For Si4SnC5 (I-4m2), the pressure that brings the mean nearest-neighbour distance to 1.9118 Å within 0.0020 Å was sought through calculations with PBEsol in GPAW 26.7.0. Only the values 0, 5, 10 and 15 GPa can be sampled in the calculations.

At 0 GPa, the first calculation yielded 1.9257 Å. The result up to this point was too high. This, together with the fact that pressure usually brings the atoms closer together, led to 5 GPa being calculated next, and 1.9106 Å was obtained. With this, the target was reached to within the tolerance after two runs in total.